### Screening crystals that contain indium for effective hole mass

Which of 8 crystals that contain indium has an effective hole mass of 0.91 mₑ, within 0.04 mₑ? The effective hole mass is calculated with PBEsol+D3(BJ) in SIESTA, one candidate at a time. Before these calculations, all structures had been relaxed with PBE. Earlier calculations provide the minimum direct gap of all candidates. They are listed here.

```
candidate   structure  minimum direct gap (eV)
Al3GaInAs5        R3m                      0.3
AlGa2In3P6         Cm                      0.8
KInSe2          I-42d                      1.4
CsInBrF2         Imm2                      3.2
AlGa2In3N6         Cm                      0.6
Al3GaIn2N6       P3m1                      1.1
AlGaIn2O6       P-6m2                      1.8
InPS4             I-4                      2.3
```

Earlier results for crystals that contain indium show that those with a larger minimum direct gap mostly have a larger effective hole mass. This trend guided the choice of candidates.

CsInBrF2 comes first and gives an effective hole mass of 1.31 mₑ. This is too high, so a crystal with a smaller minimum direct gap is next: InPS4, at 2.3 eV. It gives 0.91 mₑ. This is the crystal that was looked for, and the search ends.